This search determines the strain along [0001] under uniaxial stress that brings the volume per atom of KSrCO3F (P-6m2) to 16.224 Å³, within 0.030 Å³. Calculations use r2SCAN and are performed in the unnamed plane-wave code. Runs are available only at the following settings: 0, +1.5, +3 and +4.5 %.

The initial calculation at 0 % yields 16.035 Å³. As stretching a crystal usually gives it more volume, a value that is too low indicates on which side to continue. The next run uses +3 % and yields 16.381 Å³.

The last two results, joined by a straight line, put the target near +1.6 %. The run is made at +1.5 %, the closest available setting, and gives 16.206 Å³. The search is terminated: the tolerance is satisfied after three runs.